We looked for the strain along [010] under uniaxial stress at which the volume per atom of GaIn3Sb2As2 (Pmm2) comes to 29.66 Å³, allowing a tolerance of 0.01 Å³. Each run used PBEsol in GPAW 26.7.0. Calculations are available only at the following settings: -1, -0.5, 0, +0.5 and +1 %.

The first run, at 0 %, gives 29.71 Å³. The value so far is too high. Since stretching a crystal usually gives it more volume, the next setting to try is -1 %, which gives 29.62 Å³. From the last two runs, a linear estimate places the target at about -0.56 %. At -0.5 %, the closest available setting, the result is 29.66 Å³. That meets the target within the tolerance, which ends the search after three runs.